For Ti (P6/mmm), the strain along [1-100] under uniaxial stress giving a transverse strain of -0.295 % within 0.060 % is located with r2SCAN calculations in VASP. Only -2.4, -1.2, +1.2 and +2.4 % are supported as settings for new runs.

The calculation at -1.2 % yields 0.288 %.

It is known that a crystal that is stretched in one direction usually shrinks across it. With the current value too high, +1.2 % was therefore chosen next, and -0.280 % was obtained.

With this, -0.295 % is matched within the tolerance after two runs, and the search is closed.